For SiGe2Pb (Pmm2), the task is to find the strain along [100] under uniaxial stress at which the density comes to 5.53 g/cm³, give or take 0.01 g/cm³. The runs were done with LAK in VASP 6.6.1. Since the calculations can only be done at 0, +1.5, +3 and +4.5 %, the question really comes down to which of these settings gets closest.

I started at 0 %, which gives 5.68 g/cm³. The current result is too high, and stretching a crystal usually lowers its density. Putting those two together, the next setting to try was +1.5 %. It gave 5.63 g/cm³. If the value changed linearly, the target would be reached near +4.5 %. So the next run is at +4.5 %, the nearest setting available, giving 5.53 g/cm³. This result is within the tolerance, which ends the search.